I looked for a crystal among 10 films that contain thallium whose work function is 3.72 eV, allowing 0.05 eV either way, using PBE in GPAW on one candidate at a time.

Earlier calculations give the following mean nearest-neighbour distance for the candidates:

```
candidate        crystal structure                     film  mean nearest-neighbour distance (Å)
TlCu2Te2(101)               I4/mmm                   11.7 Å                               2.7266
NaTl(110)                CsCl type                   16.3 Å                               3.3494
Y2In3Tl3(111)                    –  11 Å, Tl at the surface                               3.2279
InTl(110)                     Imma                    5.6 Å                               3.2922
TlMo3Te3(10-10)             P6_3/m                    8.4 Å                               2.8268
MgTl2(0001)                      –   7 Å, Tl at the surface                               2.9604
TlSe(10-10)               P6_3/mmc                   17.9 Å                               2.9375
In2TlHg(11-20)                   –   7 Å, Tl at the surface                               3.0613
Zr9AlTl2(111)                    –   8 Å, Tl at the surface                               3.0063
Tl2BiAs(110)                     –   9 Å, Bi at the surface                               2.7645
```

Among films that contain thallium, a larger mean nearest-neighbour distance has mostly gone with a smaller work function in earlier results, so I let that guide which candidate to try.

The first run, on Zr9AlTl2(111), gives 4.08 eV. Too high, so I move to a larger mean nearest-neighbour distance and pick In2TlHg(11-20) (3.0613 Å). The result is 3.70 eV. So this is the one, found after two runs.